## Strain along [010] under uniaxial stress and the band gap of Sc2In2P3F3 (C2)

Calculations with G0W0@PBE in VASP 6.6.1 are used to identify the strain along [010] under uniaxial stress that brings the band gap of Sc2In2P3F3 (C2) to 1.25 eV, within 0.01 eV. Structural relaxation preceded these calculations and was performed with HSE06. Calculations can be performed only at the following settings: -3, -1.5, 0, +1.5 and +3 %.

An initial calculation at 0 % yields 1.20 eV. As the value is too low and the direction of change is not yet known, a second run at −1.5 % is performed, with a result of 1.16 eV. A linear estimate based on the last two results places the target near +1.9 %. The run is therefore made at +1.5 %, the closest available setting, and yields 1.25 eV. This agrees with the target within the tolerance, so no further calculation is required.